The aim is to find the biaxial strain in the (0001) plane at which Zr3Hf2TiN6 (P3m1) has a mean nearest-neighbour distance of 2.214 Å to within 0.002 Å, using PBEsol in VASP 6.6.1. We can carry out calculations at -3.6, -2.4, -1.2 and 0 %, and at no other settings.

At 0 % the result is 2.224 Å. The current value is too high. As stretching a crystal usually moves its atoms apart, -2.4 % is the sensible next step, and it gives 2.202 Å. Linearly, the target should lie near -1.1 %. The closest setting available is -1.2 %, and it gives 2.213 Å. That is within the tolerance of the target, so the search stops here.